**Which of the crystals that contain indium has the wanted minimum optical phonon frequency**

The task is to find, among 16 crystals that contain indium, a crystal with a minimum optical phonon frequency of 57.2 cm⁻¹, to within 3.0 cm⁻¹. Each candidate is calculated separately with PET-OMat-S in UPET 0.3.1. The bulk modulus of each candidate has been calculated before. These results are collected below.

```
candidate           bulk modulus (GPa)
Al4In (I4/mmm)                    59.2
Y6ScInN8 (P2/m)                  156.9
MgGaInO4 (Imma)                  139.6
YAl2InN4 (Pm)                    137.9
LiInPtPb (F-43m)                  62.1
ScVInC (P-6m2)                   102.9
Al2GaIn2P5 (Cm)                   70.8
Ga2InSbP2 (Imm2)                  56.6
In2Ni4CuAg (Pm)                  131.1
InAuSn2 (P-3m1)                   29.5
AlGa2In3Sb6 (P3m1)                39.7
Sc4AlIn2N7 (R3m)                 188.6
YScIn2N4 (Pmm2)                  157.6
In7As6P (R3m)                     49.4
AlGaInSb3 (Imm2)                  42.2
Al3In3P2N4 (Cm)                  107.8
```

In earlier results for crystals that contain indium, crystals with a higher bulk modulus mostly show a higher minimum optical phonon frequency. The choice of candidate follows this trend.

Our first calculation is for YScIn2N4. The minimum optical phonon frequency is 93.7 cm⁻¹. The value is above the target. We therefore choose ScVInC, which has a lower bulk modulus of 102.9 GPa, and obtain 56.0 cm⁻¹. We are now within the tolerance, so this is the crystal the search was meant to find.